At which biaxial strain in the (001) plane does the band gap of Nb2Pb2O7 (Fd-3m) attain 1.07 eV, within a tolerance of 0.01 eV? This question is addressed by LDA calculations in SIESTA. All calculations were performed on structures previously relaxed at the PBE level. In the present work, only the settings -2.4, -1.6, -0.8 and 0 % were accessible to calculation.

An initial calculation at −0.8 % yields 1.04 eV. Because the value is too low and one run alone does not reveal which way to proceed, a second calculation at −2.4 % is carried out. It returns 0.98 eV. A linear estimate based on the last two runs places the target near 0.00 %. The closest available setting is 0 %, which yields 1.07 eV. This falls within the tolerance, and the search is accordingly concluded.